Which of 9 crystals of two elements has a shear modulus of 48.7 GPa, within 2.0 GPa? The shear modulus is calculated for one candidate at a time. The calculations use SevenNet-0 in SevenNet 0.13.0. The volume per atom of every candidate is known from earlier calculations. Here they are.

| candidate | structure | volume per atom (Å³) |
|---|---|---|
| GaSb | zinc blende | 30.044 |
| Hf5Cd | P-62m | 22.106 |
| WN | wurtzite | 11.945 |
| Ni2W | Cmcm | 12.409 |
| YPt3 | Cu3Au type | 17.605 |
| Co4Ni | Immm | 10.871 |
| Si9Ge | I-4 | 20.686 |
| GdCd2 | cubic Laves | 24.804 |
| MnCu5 | P2/m | 12.037 |

The choice is guided by earlier results. In crystals of two elements, the volume per atom and the shear modulus mostly move in opposite directions. A larger volume per atom points to a lower shear modulus. The first candidate is GaSb. Its shear modulus comes out at 16.1 GPa. This lies below the target. A smaller volume per atom should help. YPt3 is taken next, with a volume per atom of 17.605 Å³. The result is 44.7 GPa. The value is too low. The next crystal, Ni2W, has a smaller volume per atom: 12.409 Å³. It gives 59.4 GPa. In all, three runs were made. None of them gave the wanted crystal. By the rule that guided the search, its volume per atom should be between 12.409 Å³ and 17.605 Å³. No untried candidate has a volume per atom in that range. The closest value, 44.7 GPa, was found for YPt3.